Using PET-MAD-S 1.6 in UPET, I searched for the share of Cd replaced by Zn that gives Cd2TeSe (P3m1) a mean nearest-neighbour distance of 2.571 Å, within 0.005 Å. Only the settings 0, 33.3, 50, 83.3 and 100 % can be calculated here.

Starting at 33.3 %, I get 2.586 Å. As the value is too high and one run leaves the direction open, my second run is at 50 %, with 2.573 Å. This result is within the tolerance, which ends the search after two runs.